Setting the mean nearest-neighbour distance of VSeS (P-6m2) by adjusting the biaxial strain in the (0001) plane

Using PBE+D3(BJ) as run in GPAW, calculations are performed for VSeS (P-6m2) at several values of the biaxial strain in the (0001) plane until its mean nearest-neighbour distance lies within 0.002 Å of 2.406 Å. The calculations are possible at the settings -2, -1, 0, +1 and +2 % and at no others.

The first calculation, at 0 %, gives 2.413 Å. So far the value is too high. Since stretching a crystal usually moves its atoms apart, the next setting should lie on the side that corrects this, and -2 % was chosen. It gave 2.398 Å. By a linear estimate from the two most recent runs, the target lies at about -0.9 %. The calculation at the nearest available setting, -1 %, gives 2.405 Å. With this result the target of 2.406 Å is met within the tolerance, and the search ends.